Using PET-MAD-S 1.6 in UPET, we calculate the transverse speed of sound of 8 crystals that contain barium one by one until one reaches 3.75 km/s within 0.03 km/s. For every candidate, we know the mean atomic mass in advance, as the table shows.

| candidate | mean atomic mass (u) |
|---|---|
| BaCu2AsP (I4mm) | 74.1 |
| BaSrSi12 (Amm2) | 40.1 |
| Ba3SrSi4N8 (Cm) | 45.3 |
| Ba2Cd2BiAsF2 (P2_1/m) | 102.7 |
| BaW2PbO8 (I-4) | 70.0 |
| Ba2Ag2BiAs (P-6m2) | 129.1 |
| Ba3Al2Pb2 (Immm) | 125.8 |
| Ba2SbI (P4/mmm) | 130.8 |

Earlier work on crystals that contain barium shows the transverse speed of sound mostly falling as the mean atomic mass rises, so candidates with a higher mean atomic mass are expected to have a lower transverse speed of sound. Our first calculation, on Ba2SbI, returns 1.76 km/s. The value falls short, so we move to BaSrSi12, with a lower mean atomic mass of 40.1 u. It returns 3.74 km/s. It is the crystal the search is after, so no further candidate is checked.